Setting the volume per atom of CdSe (zinc blende) by biaxial strain in the (110) plane

For CdSe (zinc blende), which biaxial strain in the (110) plane gives a volume per atom of 29.06 Å³ within 0.04 Å³? Calculations with HSE06 in VASP answer this. We can run at 0, +0.8, +1.6 and +2.4 % and at no other setting.

The first run is at +1.6 %. It gives 29.55 Å³.

The last result was too high. The next step follows because stretching a crystal usually gives it more volume. It is 0 %, which gives 29.05 Å³.

The target was 29.06 Å³. This result is within the tolerance, so the search stops.